### Screening crystals of space group P4/nmm that contain germanium by shear modulus

Calculations with PET-MAD-S 1.6 in UPET 0.3.1, made for one candidate at a time, are to find which of 12 crystals of space group P4/nmm that contain germanium has a shear modulus of 15.4 GPa, within 2.0 GPa. Earlier calculations give the volume per atom of each candidate, as listed below.

| candidate | volume per atom (Å³) |
|---|---|
| Mg4SiGe | 21.307 |
| LiBe2Ge2 | 14.437 |
| LiBe2GePb | 16.792 |
| WSiGe | 14.206 |
| TaPdGe | 16.700 |
| BaScGeF | 25.621 |
| RuSiGe | 15.126 |
| PdIrGe | 15.712 |
| BaGaGeF | 22.257 |
| PdMoGe | 15.665 |
| TiRuGe | 16.146 |
| CaCd3Ge | 23.744 |

For crystals of space group P4/nmm that contain germanium, previous results indicate that the shear modulus is mostly lower where the volume per atom is larger. The search uses this to select candidates. For LiBe2Ge2, the first candidate, the calculated shear modulus is 35.4 GPa. Since the value is too high, TaPdGe is chosen next for its larger volume per atom of 16.700 Å³. It yields 19.6 GPa. A linear estimate from the last two results places the target near a volume per atom of 17.302 Å³. The closest remaining candidate is LiBe2GePb, at 16.792 Å³, which yields 15.3 GPa. It is thus the crystal that was looked for.